## Which of the crystals of four elements meets a set mean nearest-neighbour distance

We search 14 crystals of four elements for one with a mean nearest-neighbour distance of 2.83 Å, within 0.04 Å, computing candidates one by one with SevenNet-0 in SevenNet 0.13.0. The candidates and their known mean atomic masses are as follows.

\begin{tabular}{lr}
\hline
candidate & mean atomic mass (u) \\
\hline
Al4BSb2As3 (Imm2) & 59 \\
Ta2VMoO8 (Cm) & 53 \\
Zr2TiSiO8 (I-4) & 32 \\
YTaGe2O8 (I-4) & 45 \\
GaTlTeS (Fmmm) & 108 \\
ZrTiW2Si4 (Pmm2) & 77 \\
AlGaInSb3 (Imm2) & 96 \\
SrTiAl2O6 (I-42m) & 29 \\
La6ZnInC2 (P4/mmm) & 104 \\
Al8Co3Cu3Pt2 (Pmm2) & 61 \\
Al4SbAsP2 (Pmm2) & 46 \\
In6IrSi2O8 (Fm-3m) & 63 \\
ZrHf2NbN4 (P4/mmm) & 75 \\
AlGaWO6 (P-42\_1m) & 42 \\
\hline
\end{tabular}

Earlier results for crystals of four elements show that those with a higher mean atomic mass mostly have a larger mean nearest-neighbour distance. This guides the choice of candidates.

1. For ZrHf2NbN4, the first candidate, the result is 2.21 Å.
2. Too low. Moving to a higher mean atomic mass, we try GaTlTeS (108 u) and get 2.86 Å.

With this result, the crystal that was looked for is found after two runs.